Target: an effective electron mass of 0.993 mₑ, with a tolerance of 0.030 mₑ. Candidates: 12 crystals of three elements. Each is calculated in turn with r2SCAN+D3(BJ) in VASP 6.6.1.

The candidates and their minimum direct gap, as found in earlier calculations, are these:

\begin{tabular}{lrr}
\hline
candidate & structure & minimum direct gap (eV) \\
\hline
K2BrCl & R-3m & 5.3 \\
Bi2TeSe2 & R-3m & 1.0 \\
GaB7N8 & Imm2 & 2.2 \\
B2PN & P-6m2 & 0.6 \\
La2GeCl2 & R-3m & 0.7 \\
FeC5O5 & C2/c & 3.8 \\
La2Te2S & R-3m & 1.5 \\
Al2SeS & Cm & 2.7 \\
ZrMo2O8 & P-3m1 & 3.7 \\
GaTlS2 & P-6m2 & 0.7 \\
ZnSn2O3 & Cmm2 & 1.6 \\
Ca2PbO4 & Pbam & 2.2 \\
\hline
\end{tabular}

For crystals of three elements, earlier results show that the effective electron mass is mostly larger where the minimum direct gap is larger. We let this guide the search.

Candidate one: GaB7N8. Result: 0.624 mₑ. Because the result is too low, ZrMo2O8 is calculated next. Its minimum direct gap of 3.7 eV is larger, and it yields 0.854 mₑ. The result is below the target, which points to a crystal with a larger minimum direct gap. For FeC5O5, with a minimum direct gap of 3.8 eV, the value obtained is 3.650 mₑ. The search comes up empty this time. Every result so far, together with the rule we followed, points to a minimum direct gap between 3.7 eV and 3.8 eV for the wanted crystal. Yet no untried candidate has a value in that window. ZrMo2O8 came closest, with 0.854 mₑ.